The aim is to find, among 16 zinc-doped crystals, a crystal whose maximum gap near the Fermi level is 1.011 eV to within 0.100 eV. Candidates were calculated one after another using PBE in VASP 6.6.1. Values of the distance to the site's neighbours from earlier calculations are available for all candidates and are shown in the table.

```
candidate   crystal structure                      defect  mean distance to neighbours (Å)
Ga2O3                    R-3c  Zn-doped, cell of 40 atoms                             2.10
K3Au3Sb2                 R-3m  Zn-doped, cell of 32 atoms                             2.63
ScBO3                    R-3c  Zn-doped, cell of 40 atoms                             1.83
Al3GaB2As6                 Cm  Zn-doped, cell of 36 atoms                             2.41
Al2SiO5                   P-1  Zn-doped, cell of 32 atoms                             2.06
GaAlN2                  I-42d  Zn-doped, cell of 32 atoms                             2.02
GaAlSb2                   R3m  Zn-doped, cell of 28 atoms                             2.66
Ga2BP3                     Pm  Zn-doped, cell of 24 atoms                             2.31
ZrCdB2O6                  R-3  Zn-doped, cell of 40 atoms                             1.92
AlBAs2                    R3m  Zn-doped, cell of 28 atoms                             2.47
CdSiO3                    R32  Zn-doped, cell of 40 atoms                             1.92
ScAlGa2N4                P3m1  Zn-doped, cell of 32 atoms                             2.07
AlNi2SbO6                  R3  Zn-doped, cell of 40 atoms                             2.11
YScInN3                  Imm2  Zn-doped, cell of 30 atoms                             2.41
ScGaInN3                 P3m1  Zn-doped, cell of 24 atoms                             2.11
Al4GaInN6                P3m1  Zn-doped, cell of 36 atoms                             2.06
```

For zinc-doped crystals, earlier results indicate that the maximum gap near the Fermi level is mostly smaller where the distance to the site's neighbours is larger. The choice of candidates follows this tendency. For Zn-doped ScBO3, the first candidate, the calculated maximum gap near the Fermi level is 4.013 eV. To lower the result, a candidate with a larger distance to the site's neighbours is needed. Zn-doped Al3GaB2As6, at 2.41 Å, gives 0.486 eV. Linear estimate from the last two points: target at a distance to the site's neighbours of about 2.32 Å. Closest remaining candidate: Zn-doped Ga2BP3, at 2.31 Å. Result: 0.492 eV. As the result falls short of the target, the search moves to a smaller distance to the site's neighbours. The next candidate, Zn-doped ScGaInN3 (2.11 Å), yields 1.054 eV. This crystal meets the target within the tolerance and is the one sought.